Using r2SCAN in VASP, we search for the pressure at which the mean nearest-neighbour distance of KNi2Se2 (I4/mmm) equals 2.518 Å, give or take 0.002 Å. Since calculations could be done at 0, 1.5, 3 and 4.5 GPa only, the question must be answered among these values.

We begin at 1.5 GPa and obtain 2.546 Å. 4.5 GPa is the next choice: the value is too high, and pressure usually brings the atoms closer together. It yields 2.517 Å. This is within the tolerance, so the search ends here.